**The ionisation energy of InHO2 (Pmn2_1) as a function of thickness of a film with (100) faces**

This section follows a search for the thickness of a film with (100) faces at which the ionisation energy of InHO2 (Pmn2_1) equals 6.647 eV within 0.009 eV, using r2SCAN+rVV10 in the unnamed plane-wave code. The calculations can only be run at the following settings: 6.7, 10, 13.3 and 16.7 Å.

At 6.7 Å, the starting point, the result is 6.936 eV. Since the first run, made at the end of the range, gave a value that was too high, every setting that could lower it lies on the same side. We take 10 Å next and find 6.734 eV. The change was in the right direction, yet too small. Going further, to 13.3 Å, gives 6.674 eV. We continue in the same direction to 16.7 Å, since the last step did not go far enough, and obtain 6.651 eV. This agrees with the target within the tolerance, which concludes the search.